### Selecting by effective electron mass among crystals of space group R3m

I sought, among 12 crystals of space group R3m, a crystal with an effective electron mass of 0.24 mₑ within 0.01 mₑ. The effective electron mass was computed with PBEsol+D3(BJ) in GPAW, one candidate at a time.

The following table summarises the band gap of each candidate, taken from calculations carried out earlier.

| candidate | band gap (eV) |
|---|---|
| Mg2PI | 1.113 |
| ZnSiN2 | 0.784 |
| ZnHgS2 | 0.443 |
| MgZnO2 | 1.650 |
| AlHgAsSe | 0.360 |
| B12AsP | 2.493 |
| AlTlAsP | 0.335 |
| Al2SbAs | 0.566 |
| BeHgS2 | 0.850 |
| ZnAlAsSe | 1.450 |
| MgHgS2 | 0.814 |
| GaInS2 | 0.968 |

Among crystals of space group R3m, a larger band gap has mostly gone together with a larger effective electron mass in earlier results, and I let this guide my choice. The search starts with BeHgS2. Its effective electron mass is 0.14 mₑ. As the value is too low, I went on to MgZnO2, whose band gap of 1.650 eV is larger. The calculation gives 0.24 mₑ. This is the crystal I was looking for, so the search ends here, after two runs.